Which biaxial strain in the (001) plane gives ZrO2 (P2_1/c) a mean nearest-neighbour distance of 2.096 Å, within 0.003 Å? Calculations with rigid-ion Morse in LAMMPS settle this. We can run the calculations only at -2, -1, 0, +1 and +2 %.

We begin with +1 %, which gives 2.123 Å. So far the result is too high. We know that stretching a crystal usually moves its atoms apart, so the next run uses 0 % and gives 2.110 Å.

A straight line through the last two points meets the target at roughly -1.1 %. At -1 %, the nearest setting, we get 2.095 Å. This meets the target of 2.096 Å within the tolerance, which ends the search after three runs.